The aim was to identify which of 9 films that contain gallium had an electron affinity of 4.4 eV within 0.1 eV. Candidates were calculated one after the other with HSE06 in VASP. Prior to these calculations, the structures were relaxed with PBE. Prior calculations supplied the band gap for the candidates, which is tabulated as follows.

```
candidate          crystal structure    film  band gap (eV)
GaN(001)                   rock salt  10.7 Å            0.9
GaInAsP(11-20)                   R3m   6.2 Å            1.0
Ga2InSbAs2(11-20)               P3m1   4.3 Å            1.9
CsGaS2(001)                     C2/c  11.0 Å            3.7
AlGa2As3(11-20)                 P3m1  10.2 Å            1.5
GaIn2Sb3(010)                   Imm2   6.9 Å            0.6
GaAlAs2(100)                  Pmn2_1   8.1 Å            2.2
Al2GaAs2P(010)                  Imm2  12.0 Å            1.8
Ga2InAs3(100)                  I-4m2  10.4 Å            1.4
```

Among films that contain gallium, a larger band gap had mostly gone with a smaller electron affinity in earlier results, and this was used to select the next candidate.

1. The calculation for GaAlAs2(100), the first candidate, yielded 3.6 eV.
2. The result fell short of the target, so a candidate with a smaller band gap was calculated next. For GaInAsP(11-20), with 1.0 eV, the result was 4.4 eV.

This value fell within the tolerance, so the crystal was accepted and the search was concluded.